Which of 16 crystals of space group Cmmm has a density of states near the Fermi level of 0.33 states/eV per atom, within 0.03 states/eV per atom? We calculate the density of states near the Fermi level one candidate at a time with r2SCAN-L in VASP.

The table lists each candidate with its known mean atomic mass.

| candidate | mean atomic mass (u) |
|---|---|
| Al4Ni3Pt | 60 |
| Al4Ni3Ag | 49 |
| TaRu | 141 |
| VMo | 73 |
| AlWSe4 | 88 |
| Ta2SiGe | 116 |
| W2SiGe | 117 |
| ScWO4 | 49 |
| LuWO4 | 70 |
| RuW | 142 |
| Y3TiN4 | 46 |
| HfMo2N | 96 |
| NbRu | 97 |
| AlWS4 | 57 |
| PdPt3 | 173 |
| LaWO4 | 64 |

The choice of the next candidate follows a trend seen in earlier results for crystals of space group Cmmm: a higher mean atomic mass mostly accompanies a higher density of states near the Fermi level.

For W2SiGe, the first candidate, the density of states near the Fermi level comes out as 0.69 states/eV per atom. The result exceeds the target. We turn to AlWSe4, whose mean atomic mass is lower at 88 u, and obtain 0.69 states/eV per atom. The value is too high. Next comes AlWS4, with a lower mean atomic mass of 57 u, giving 0.60 states/eV per atom. Since the value lies above the target, we choose Y3TiN4, a crystal with a lower mean atomic mass (46 u). It returns 0.21 states/eV per atom. This is too low, so a crystal with a higher mean atomic mass follows: Al4Ni3Ag, with 49 u. It gives 0.32 states/eV per atom. No further candidates need to be examined, since this crystal meets the tolerance.